Finding a target density of states near the Fermi level among crystals of two elements

Which of 8 crystals of two elements has a density of states near the Fermi level of 0.526 states/eV per atom, within 0.006 states/eV per atom? The density of states near the Fermi level is calculated with LDA+SOC in FLEUR MaX-R8.1, one candidate at a time. Relaxation of the structures had been done with PBEsol ahead of these runs. For guidance, the known mean atomic mass of each candidate appears in the following table.

```
candidate  structure  mean atomic mass (u)
HgSe       rock salt                 139.8
VW2             Fmmm                 139.5
Al6Cu            R-3                  32.2
ZrN        NiAs type                  52.6
YGa2          P6/mmm                  76.1
ZnPb         WC type                 136.3
PtMo            Pmma                 145.5
ZrRu       CsCl type                  96.1
```

Among crystals of two elements, earlier results show that a higher mean atomic mass mostly goes with a higher density of states near the Fermi level, and the choice follows this.

Starting with ZrRu gives 0.308 states/eV per atom. Since the result falls short of the target, PtMo follows, with a higher mean atomic mass of 145.5 u, and yields 0.742 states/eV per atom. Since the result exceeds the target, ZnPb follows, with a lower mean atomic mass of 136.3 u, and yields 0.404 states/eV per atom. Linear estimate: a mean atomic mass near 139.6 u. The closest remaining candidate is VW2 at 139.5 u, which yields 0.522 states/eV per atom. The search ends here, after four runs: this crystal meets the target, 0.526 states/eV per atom.